This section records a search among 11 crystals of space group Cmmm that contain molybdenum for one with a density of 9.2 g/cm³, with a tolerance of 0.3 g/cm³. Candidates are calculated one after another with PBE using GPAW 26.7.0. Known values of mean atomic mass for the candidates are as follows.

| candidate | mean atomic mass (u) |
|---|---|
| MoSnO4 | 46 |
| TaMo3 | 117 |
| Re2MoO9 | 51 |
| VMoSi2 | 51 |
| MnMo | 75 |
| NbMo | 94 |
| TaMo | 138 |
| NbV2MoO8 | 35 |
| MoTe2O9 | 41 |
| WMoSi4 | 65 |
| Al2Mo | 50 |

For crystals of space group Cmmm that contain molybdenum, previous results indicate that the mean atomic mass and the density tend to rise together, a higher mean atomic mass mostly accompanying a higher density. The next candidate is chosen with this in mind. The first calculation, for TaMo3, yields 11.9 g/cm³. This is too high, so the next candidate has a lower mean atomic mass: MnMo, with 75 u. It gives 9.1 g/cm³. Being within the tolerance, this crystal satisfies the search, and no further candidates are examined.